Crystals of space group R3 screened for band gap

Among 9 crystals of space group R3, I searched for one with a band gap of 1.4 eV, within 0.1 eV. The calculations used PW91 in SIESTA 5.4.2, one candidate per run. The geometries come from an earlier relaxation with PBE. That is not the method behind the values here.

The candidates and their known mean atomic mass:

| candidate | mean atomic mass (u) |
|---|---|
| Pd4SiGe3 | 84.0 |
| Fe2SnPbO6 | 53.4 |
| Li2NbSbO6 | 32.5 |
| VCr2AlO6 | 27.8 |
| Co3RuSi3Ge | 54.3 |
| ZrFe2PbO6 | 50.6 |
| Li2NbAsO6 | 27.8 |
| Li2NbBiO6 | 41.2 |
| Co3PdSi3Ge | 55.0 |

Earlier results for crystals of space group R3 show that those with a higher mean atomic mass mostly have a smaller band gap. I used that to choose among the candidates.

The first candidate is Pd4SiGe3. Its band gap comes out as 0.0 eV.

Too low, so I picked Co3PdSi3Ge, whose mean atomic mass is lower at 55.0 u. Its result is 0.0 eV.

The result is below the target. I moved to a crystal with a lower mean atomic mass, Li2NbSbO6 with 32.5 u. It comes out at 2.9 eV.

A straight line through the last two points suggests a mean atomic mass of about 44.1 u. So I took Li2NbBiO6, at 41.2 u, the closest remaining match. That gives 1.4 eV.

This is the one. The search among the crystals stops here.